### Finding the biaxial strain in the (0001) plane that gives Si3Ge (R3m) a chosen density

The aim is to find the biaxial strain in the (0001) plane at which the density of Si3Ge (R3m) reaches 2.934 g/cm³, within 0.010 g/cm³. Calculations with PET-OMat-S in UPET are used to answer this. At settings other than -3, -1.5, 0, +1.5 and +3 %, no runs could be done.

At 0 %, the first calculation gives 3.082 g/cm³. Up to this point the value was too high. It is known that stretching a crystal usually lowers its density, so the search moved to +1.5 % and obtained 3.007 g/cm³. A linear estimate from the last two runs puts the target at about +3.0 %, so the next run is at +3 %, the nearest setting available. It gives 2.935 g/cm³. This is within the tolerance, so the search ended after three runs.